Screening the band gap of crystals that contain sulfur

Which of 11 crystals that contain sulfur reaches a band gap of 3.003 eV, to within 0.200 eV? Candidates are calculated in turn with r2SCAN0 in VASP 6.6.1. All structures were first relaxed with r2SCAN and then used for these calculations.

Known values of mean atomic mass for the candidates are as follows.

```
candidate          mean atomic mass (u)
LaNbS4 (I4_1/a)                    60.0
K2MnS2 (Ibam)                      39.5
NaTlS2 (R-3m)                      72.9
ZnHg8Te6S3 (P31m)                 140.7
Ag2GeS3 (Cmc2_1)                   64.1
GaCuHg2S4 (Ama2)                   82.8
MgS (zinc blende)                  28.2
MgS (NiAs type)                    28.2
Cd2Ag4GeSnS8 (Pm)                  69.0
Mg5PbSe3S3 (Cm)                    55.2
InS (Pnnm)                         73.4
```

Within crystals that contain sulfur, those with a higher mean atomic mass have mostly shown a smaller band gap in earlier results, and the selection follows this rule. Calculation starts with MgS (zinc blende), whose band gap comes out at 5.602 eV. The value is too high, which points to a higher mean atomic mass. The next candidate, GaCuHg2S4 at 82.8 u, gives 1.706 eV. A linear estimate from the last two results places the target near a mean atomic mass of 64.6 u. The closest remaining candidate is Ag2GeS3 (64.1 u), which yields 2.592 eV. Following a straight line through the two latest results, the target lies at a mean atomic mass near 55.4 u, so Mg5PbSe3S3 (55.2 u), the nearest remaining candidate, is tried and gives 3.832 eV. The last two results, taken along a straight line, suggest a mean atomic mass of roughly 61.2 u. Among the candidates left, LaNbS4 with 60.0 u is the closest match and gives 3.023 eV. This is the crystal that matches 3.003 eV, found after five runs.